The aim here is a shortest interatomic distance of 2.72 Å for InAs (zinc blende), accurate to 0.01 Å, and the setting to vary is the isotropic strain. All runs use r2SCAN in the unnamed plane-wave code. The calculations are limited to a fixed set of settings, namely 0, +1.74, +2.79 and +4.47 %, and no values in between are available.

Starting at +4.47 %, we find 2.76 Å. The value so far is too high. Since stretching the lattice lengthens the bonds, the next setting should lie on the side this indicates, and so we take +1.74 %, which gives 2.69 Å. Treating the last two runs as lying on a straight line, the target falls at about +2.9 %. At +2.79 %, the nearest available setting, we find 2.72 Å. That lies within the tolerance of the target, so the search ends here.